The aim is to find, among 10 crystals that contain arsenic, one with a minimum direct gap of 0.375 eV, within a tolerance of 0.070 eV. The calculations use PBEsol in SIESTA and are done one candidate at a time. The crystal structures were relaxed beforehand with a different method, PBE. For all candidates the mean atomic mass is already known. It is listed here.

```
candidate      structure  mean atomic mass (u)
Y2TaAsO8              Cm                  46.8
KCa4AsO3           P-6m2                  35.8
Al6Sb2AsP3            C2                  47.8
Al2AsP              P3m1                  40.0
Na4Au2SbAs          Amm2                  85.3
AlBAs2               R3m                  46.9
Al5SbAs3P           Imm2                  51.2
Zn2As2O7            C2/m                  35.7
FeAs2               Pnnm                  68.6
AlGa3In4As2P6         Pm                  64.4
```

Among crystals that contain arsenic, a higher mean atomic mass has mostly gone with a smaller minimum direct gap in earlier results. We use this to pick the next candidate.

1. Starting with Al2AsP, we obtain 1.749 eV.
2. The value is too high, which points to a higher mean atomic mass. The next choice, FeAs2 at 68.6 u, yields 0.374 eV.

So this is the crystal that was looked for, and no further candidates need to be checked.